To find the biaxial strain in the (001) plane that gives ReO3 (ReO3 type) a c-axis product of resistivity and mean free path of 13.33 ×10⁻¹⁶ Ω m² within 0.03 ×10⁻¹⁶ Ω m², I ran PBEsol calculations in the unnamed plane-wave code. Runs are possible only at -2.4, -1.2, +1.2 and +2.4 %.

At +2.4 %, the first run gives 13.38 ×10⁻¹⁶ Ω m². With the first run at the limit of the range giving a value that was too high, every remaining setting lies on one side of it. Next in line was +1.2 %, which gave 13.25 ×10⁻¹⁶ Ω m². No setting reaches the target of 13.33 ×10⁻¹⁶ Ω m² within the tolerance. The target lies between the results for +1.2 % and +2.4 %, which are neighbouring settings, but neither result is close enough. The closest is +2.4 %, at 13.38 ×10⁻¹⁶ Ω m². A straight line between the two results reaches 13.33 ×10⁻¹⁶ Ω m² at about +1.9 %.